**The density of BaTiO3 (cubic perovskite) as a function of the share of O replaced by S**

For BaTiO3 (cubic perovskite), the density depends on the share of O replaced by S. The aim is a density of 4.42 g/cm³, within 0.08 g/cm³. We calculate it with r2SCAN in VASP. Runs are possible at 0, 33.3, 66.7, 83.3 and 100 %, and at no other setting.

We begin at 66.7 %. The result is 4.57 g/cm³.

This is too high. One run does not show which way to go. A second run is therefore made at 33.3 %. It gives 5.12 g/cm³.

A straight line through the last two runs reaches the target at about 76 %. The nearest available setting is 83.3 %. It gives 4.38 g/cm³.

This lies within the tolerance of the target, so the search ends.